Choice of the biaxial strain in the (001) plane for a wanted mean nearest-neighbour distance in ZrTa3C4 (C2/m)

The task is set for ZrTa3C4 (C2/m). At which biaxial strain in the (001) plane does its mean nearest-neighbour distance come to 2.2423 Å, within 0.0005 Å? Calculations with r2SCAN in VASP 6.6.1 are used to answer this. No settings other than -0.5, 0, +0.5 and +1 % can be used for the runs.

A first run at 0 % gives 2.2372 Å. +0.5 % is chosen next. The reason is that the current value is too low and stretching a crystal usually moves its atoms apart. The run at +0.5 % gives 2.2411 Å.

Moving on in the same direction, +1 % is tried. It gives 2.2425 Å. With this, the tolerance is met after three runs. No further runs are made. For exactly 2.2423 Å, about +0.929 % would be needed. This is found by interpolation between the runs.